Among 10 crystals that contain silver, the aim is a minimum direct gap of 1.95 eV within 0.10 eV. Candidates are calculated one after another with TASK in VASP. Geometries come from an earlier relaxation with r2SCAN.

The mean atomic mass, already known, is listed for each candidate below.

```
candidate            mean atomic mass (u)
TaNbAg2O6 (R3)                      58.56
Mg2AlAgTe4 (I-42m)                  86.73
Ag2HgSnS4 (Ama2)                    82.91
AlGaAg2O4 (P-3m1)                   47.06
Ag2HgSnTe2S2 (Fmm2)                106.80
ZnAg2SnS4 (Ama2)                    66.01
GaInAg2O4 (P-3m1)                   58.03
AgC2N3 (Cmcm)                       28.99
AlAgO2 (R-3m)                       41.71
AlAgS2 (I-42d)                      49.74
```

In earlier results for crystals that contain silver, those with a higher mean atomic mass were mostly the ones with a smaller minimum direct gap. This is used to pick the next candidate.

The search begins with TaNbAg2O6, which gives 2.64 eV. Since the result is too high, the next candidate has a higher mean atomic mass. Ag2HgSnS4, with 82.91 u, gives 0.42 eV. A straight line through the last two results puts the target at a mean atomic mass of about 66.13 u. Of the candidates left, ZnAg2SnS4 comes nearest (66.01 u), and it gives 1.07 eV. For a target of 1.95 eV, the expected mean atomic mass range is 58.56 u to 66.01 u, given the results so far and the rule that steered the search. Among the candidates not yet tried, none lies in it. The closest computed value is 2.64 eV, belonging to TaNbAg2O6.